The aim here is to find the pressure at which SiGe (C2/c) attains a change in volume per atom of -1.737 %, to within 0.080 %. The answer comes from calculations with r2SCAN, run in GPAW 26.7.0. Within this study, a crystal can be computed at 0.5, 1, 1.5 and 2 GPa only.

A first calculation at 0.5 GPa yields -0.584 %. With the extreme setting of the first run giving too high a result, every remaining candidate lay on a single side of it. Of these, 1.5 GPa was tried next, and the calculation returned -1.699 %. The result falls within the tolerance, which concludes the search.